**The density of crystals that contain rubidium and a search for a chosen value**

We are looking for a crystal among 12 crystals that contain rubidium whose density is 4.3 g/cm³ to within 0.1 g/cm³. The density is calculated for one candidate after another, using PET-OMat-S in UPET 0.3.1.

The table below gives the known mean atomic mass of each candidate.

```
candidate    structure  mean atomic mass (u)
CsRb3Au7Sn2        R3m                154.27
Rb2Li2SeS         Pmm2                 49.31
RbK3Na4Se4       P-43m                 50.88
RbLaSi4         C222_1                 56.12
CsRbSn2Br6      P4/mmm                 93.52
RbTlSn2I6       P4/mmm                128.87
CsRbSn2I6       P4/mmm                121.72
Rb2SnPbBr6      P4/mmm                 97.63
Rb2Sr2I3Cl3       Pmmm                 83.32
CsRbSn2Cl6      P4/mmm                 66.85
RbI          rock salt                106.18
Cs3RbCl4        P4/mmm                 78.25
```

Earlier results for crystals that contain rubidium show that those with a higher mean atomic mass mostly have a higher density. We used this to guide our choice of candidates.

We begin the search with Cs3RbCl4 and obtain a density of 3.6 g/cm³.

This is too low, so we next take a crystal with a higher mean atomic mass: CsRbSn2Br6, whose mean atomic mass is 93.52 u. It gives 3.8 g/cm³.

A straight line through the last two results puts the target at a mean atomic mass of about 131.70 u. Of the candidates left, RbTlSn2I6 comes nearest, with 128.87 u, and it gives 4.4 g/cm³.

This crystal is therefore the one we set out to find, with 4.3 g/cm³ as the target, and no further candidates needed checking.